The task is to find, among 15 crystals that contain niobium, a crystal with a transverse speed of sound of 2.957 km/s within 0.100 km/s. We calculate one candidate after another with PBE, using CP2K.

Earlier calculations give the volume per atom of each candidate, as listed below.

```
candidate              volume per atom (Å³)
NbRuSb (half-Heusler)                20.095
NbN (I4_1md)                         10.954
NbAlRu2 (Heusler)                    14.770
Mg7Nb (Fm-3m)                        21.750
HfNbO4 (C2/m)                        14.043
TaNbN2 (Pmm2)                        10.877
Ti2NbPt (Heusler)                    16.138
NbP4 (P4/mmm)                        16.837
NbW2 (I4/mmm)                        16.702
NbP (I4_1md)                         16.142
K2TaNbO6 (Fm-3m)                     13.019
NbCuO3 (R-3c)                        11.418
NbAlC2 (P4/mmm)                      10.549
TiNbRu2 (P4/mmm)                     15.372
NbTeF2 (P4/mmm)                      23.144
```

To choose the next candidate, I rely on earlier results for crystals that contain niobium: those with a larger volume per atom mostly have a lower transverse speed of sound.

The first candidate is Ti2NbPt, and its transverse speed of sound is 2.615 km/s.

The value falls short of the target. We therefore try NbAlRu2, which has a smaller volume per atom of 14.770 Å³, and obtain 3.660 km/s.

We fit a straight line to the last two results and obtain a volume per atom of about 15.690 Å³ for the target. The closest remaining candidate, TiNbRu2 with 15.372 Å³, gives 3.000 km/s.

The search stops here, after three runs, because this crystal meets the target closely enough.